### The maximum zone-centre phonon frequency without LO shift of Ga2InP3 (P3m1) as a function of biaxial strain in the (11-20) plane, with a search for a target value

Here I determine, with PET-OMAD-S calculations in UPET 0.3.1, the biaxial strain in the (11-20) plane at which Ga2InP3 (P3m1) has a maximum zone-centre phonon frequency without LO shift of 380.3 cm⁻¹ within 1.0 cm⁻¹. I could only run the calculations at -3.6, -2.4, -1.2 and 0 %.

The run at 0 % comes first and gives 360.4 cm⁻¹.

The first run uses the setting at one end of the range and gives a value that is too low. Only settings on one side remain, so -2.4 % comes next. It gives 379.7 cm⁻¹. It meets the target of 380.3 cm⁻¹ within the tolerance, so I made no further runs.